We search 9 crystals of four elements for one with a band gap of 0.258 eV (to within 0.040 eV), calculating candidates one by one with PBE+D3 in CP2K.

The table below lists the formation energy for every candidate, taken from earlier calculations.

| candidate | structure | formation energy (eV/atom) |
|---|---|---|
| CaCu2GeSe4 | I-4 | -0.560 |
| AlGaSbAs | P3m1 | -0.241 |
| MgZn2Cd3O6 | Cm | -1.417 |
| AlSbAsP | P3m1 | -0.104 |
| Zn2Hg2SeS3 | P3m1 | -0.499 |
| SiGeAs2Cl2 | C2 | -0.194 |
| GaIn2Sb2As | Imm2 | -0.164 |
| Zn2Cd2SeS3 | Amm2 | -0.771 |
| BaLiB3S6 | Cc | -1.027 |

Among crystals of four elements, a higher formation energy has mostly gone with a smaller band gap in earlier results. We use this to pick candidates.

We start with AlGaSbAs, which gives 0.000 eV.

The result is below the target. Next is Zn2Hg2SeS3, with a lower formation energy of -0.499 eV/atom, giving 0.246 eV.

With this result the crystal meets the target of 0.258 eV, and we stop after two runs.